We are looking for a crystal among 16 films that contain tellurium whose ionisation energy is 5.508 eV, give or take 0.050 eV. Each candidate is calculated separately with LDA in CP2K. Before running these calculations, we relaxed all structures with PBEsol.

We start from the band gap of each candidate, which earlier calculations provide. The table shows the values.

```
candidate           crystal structure    film  band gap (eV)
MnHgTeSe(11-20)                  P3m1   6.6 Å            0.2
CsInTe3(010)                   P2_1/c  13.3 Å            1.1
CdTe(11-20)                  wurtzite   9.2 Å            1.7
SnTe(001)                   rock salt   6.3 Å            0.5
ZrInAgTe3(010)                 P2_1/m   8.2 Å            0.7
InTlTe2(101)                   I4/mcm  10.8 Å            0.5
Cd3HgTe4(010)                      Cm   6.9 Å            1.7
ZrGeTe4(110)                   Cmc2_1   7.7 Å            0.5
Ge3SnTe2Se2(010)                   Cm  10.3 Å            0.5
Zn5TeSeS3(100)                   Imm2   5.9 Å            1.3
Pb5Te2S3(11-20)                  R-3m   4.3 Å            1.4
Ge5Te2Se2S(010)                    Cm   8.0 Å            0.7
CdHg4Te5(11-20)                   R3m   4.6 Å            1.6
Zn2TeS(11-20)                    P3m1   8.1 Å            2.0
NaBiTe2(11-20)                    R3m   7.9 Å            0.8
Zn2Hg3Te4Se(11-20)                R3m   6.6 Å            1.2
```

For films that contain tellurium, earlier results suggest that the band gap and the ionisation energy rise together: a larger band gap mostly means a higher ionisation energy. The choice of candidate follows this rule. The first candidate is Ge5Te2Se2S(010), and its ionisation energy comes out as 4.928 eV. We are below the target. The next crystal, Pb5Te2S3(11-20), has a larger band gap (1.4 eV) and gives 5.039 eV. To bring the result up, we choose Zn2TeS(11-20), whose band gap of 2.0 eV is larger. Its result is 5.569 eV. To bring the result down, we choose CdTe(11-20), whose band gap of 1.7 eV is smaller. Its result is 5.548 eV. Its value is close enough to 5.508 eV, which makes it the crystal we wanted. The search took four runs.